**Sb8Se5S7 (Pm): share of Se replaced by Te required for a given lattice parameter a**

The share of Se replaced by Te at which the lattice parameter a of Sb8Se5S7 (Pm) equals 11.1097 Å, to within 0.0040 Å, is found by calculations in VASP 6.6.1 with PBE+D3(BJ). Admissible settings: 0, 20, 60, 80 and 100 %. No intermediate values can be computed.

First run: 20 %, result 11.0619 Å.

The value is too low, and the direction is not yet known. A second run at 0 % gives 11.0409 Å.

From the last two runs, a straight line puts the target near 66 %. Taking the closest setting, 60 %, gives 11.1084 Å.

The result lies within the tolerance, and the search stops here, after three runs.